For HgSiO3 (C2/m), the pressure is sought at which the band gap comes to 0.60 eV (within 0.01 eV). Calculations with PBE in SIESTA were used for this. Apart from 0, 2, 4 and 6 GPa, no settings are accessible to the runs.

At 2 GPa, a value of 0.52 eV is obtained. This is too low, and from one run the direction to go is not known, so a second run is made at 0 GPa. It gives 0.46 eV.

From a straight line through the two most recent results, the target should be met near 4.7 GPa. The run was made at 4 GPa, the nearest possible setting, giving 0.56 eV. A linear estimate from the last two runs puts the target at about 5.6 GPa. The closest setting available, 6 GPa, was used and gives 0.60 eV. This meets the target: at 6 GPa, 0.60 eV is obtained, after four runs in total.